Adjusting strain along [111] under uniaxial stress to set the volume per atom of TiV2 (cubic Laves)

Target: a volume per atom of 15.000 Å³ (tolerance 0.008 Å³) for TiV2 (cubic Laves), adjusted through the strain along [111] under uniaxial stress. Method: MEAM, LAMMPS 22 Jul 2025. Calculations are available only at -1.5, -0.75, 0, +0.75 and +1.5 %.

The search starts at 0 %, with a result of 14.957 Å³.

Because stretching a crystal usually gives it more volume and the present value is too low, setting +0.75 % was taken next. It gave 15.001 Å³.

This value lies within the tolerance of the target, and the search stops here.

Exactly 15.000 Å³ is expected at about +0.733 %, as interpolated between the runs.